## Target volume per atom of CdNi2Pb (P-6m2): determination of the required share of Cd replaced by Hg

The share of Cd replaced by Hg at which the volume per atom of CdNi2Pb (P-6m2) reaches 18.29 Å³ within 0.01 Å³ is sought. It is determined by PBE calculations with Quantum ESPRESSO 7.5. Calculations can be carried out only at 0, 33.3, 66.7 and 100 %.

A first run is made at 66.7 %, giving 18.40 Å³. Since the result is too high and one run does not show the direction, 33.3 % is tried next. The result is 18.35 Å³. Continuing in the same direction, a run at 0 % gives 18.29 Å³. This is within the tolerance, and the search ends.